### Finding the pressure that gives LiInO2 (I4_1/amd) the wanted lattice parameter a

Problem: at which pressure does the lattice parameter a of LiInO2 (I4_1/amd) reach 4.23 Å, to within 0.01 Å? We answer this with PBEsol+D3(BJ) calculations in SIESTA. Keep in mind that calculations are available only at 0, 5, 10 and 20 GPa, so the answer has to be one of these settings.

Starting at 0 GPa, we find 4.37 Å. So far the result is too high. Recall that pressure usually shortens the lattice parameters. Following that, we try 5 GPa next and obtain 4.33 Å. A straight line through the last two runs reaches the target at about 17.5 GPa. The nearest available setting is 20 GPa, which gives 4.23 Å. This is within the tolerance, so the search stops here.